**Screening crystals that contain molybdenum for a specified Young's modulus**

The question was which of 9 crystals that contain molybdenum has a Young's modulus of 248.00 GPa, within 4.00 GPa. The Young's modulus was calculated with MACE-MPA-0 in MACE, for one candidate at a time.

For each candidate the formation energy was known beforehand from earlier calculations, as shown in the following table.

| candidate | structure | formation energy (eV/atom) |
|---|---|---|
| VAlMoGe3 | Cm | -0.194 |
| TiCo4Mo | R-3m | -0.129 |
| TiMoH | Cm | -0.189 |
| MoSiGe | Pnma | -0.220 |
| Cr2Mo2CN3 | P-6m2 | -0.335 |
| VMoAs2 | P-3m1 | -0.326 |
| RuW3Mo2 | Amm2 | 0.108 |
| Zr2HfMoC2N2 | Cm | -0.760 |
| TaNb2Co8Mo | R3m | -0.133 |

The candidates were chosen with the help of earlier results for crystals that contain molybdenum, in which a higher formation energy mostly goes together with a lower Young's modulus. For TaNb2Co8Mo, the first candidate, the Young's modulus came out as 212.67 GPa. Too low, so the search moved to a lower formation energy, choosing MoSiGe at -0.220 eV/atom. It gave 297.81 GPa. A straight line through the last two results puts the target at a formation energy of about -0.169 eV/atom. Of the candidates left, TiMoH comes nearest (-0.189 eV/atom), and it gave 168.06 GPa. To bring the result up, VAlMoGe3 was taken next, as its formation energy of -0.194 eV/atom is lower. It gave 246.09 GPa. This crystal is therefore the one that was looked for, and the search was ended there.